### Search for the biaxial strain in the (0001) plane that gives W4Se7S (P3m1) a target in-plane stress

Target: an in-plane stress of −4.2 GPa for W4Se7S (P3m1), within 0.4 GPa, reached by adjusting the biaxial strain in the (0001) plane. Each run is a GFN1-xTB calculation in tblite. The available settings are limited to -2, -1, +1 and +2 %.

The first run is made at −1 %. Result: −2.1 GPa. The value so far is too high. Since more stretching needs more tensile stress, −2 % was run next. It gave −4.4 GPa. With this, the target of −4.2 GPa is matched within the tolerance. The search ends here. Exactly −4.2 GPa would be expected at about −1.91 %, interpolating between runs.